Problem: for Ge2As2Te5 (P-3m1), which pressure brings the minimum direct gap to 0.334 eV within 0.010 eV? Each trial is a PBE calculation in FLEUR MaX-R8.1. Before these calculations, the crystal structures were relaxed with rev-vdW-DF2. The available settings are limited to 0, 0.5, 1 and 2 GPa.

At 1 GPa, the first run gives 0.273 eV.

The value is below the target, but one point gives no direction. A second run at 0 GPa gives 0.409 eV.

The last two runs, joined by a straight line, meet the target at about 0.55 GPa. At 0.5 GPa, the nearest setting, the result is 0.334 eV.

The result meets the target 0.334 eV within the tolerance, so no further run is needed.